**Pressure and the volume per atom of K2TiMoO6 (P4/mmm)**

Search for the pressure that brings the volume per atom of K2TiMoO6 (P4/mmm) to 11.986 Å³, within 0.060 Å³. The values are calculated with PET-OMat-S in UPET 0.3.1. Runs can be made only at 0, 5, 10, 15 and 20 GPa. Settings in between cannot be run.

The first run is at 0 GPa. It gives 12.409 Å³. Because pressure lowers the volume per atom and the current value is too high, the next setting to try is 10 GPa. This yields 11.699 Å³.

A straight line through the last two runs reaches the target at about 6.0 GPa. The nearest available setting is 5 GPa. It gives 12.024 Å³. This lies within the tolerance. The search ends.